This search looks for the pressure that gives Ti4AlSiC2 (Pm) a lattice parameter c of 7.3392 Å, within 0.0100 Å. All runs use PBE in SIESTA. Runs can only be done at the following settings: 0, 5, 10, 15 and 20 GPa.

We start at 0 GPa and get 7.4972 Å. Given that pressure usually shortens the lattice parameters, and with the last value too high, the search moves on to 5 GPa. That run gives 7.4075 Å. A straight line through the last two runs reaches the target at about 8.8 GPa. The nearest available setting is 10 GPa, which gives 7.3328 Å. With 7.3328 Å at 10 GPa, we are within range of 7.3392 Å. The search needed three runs.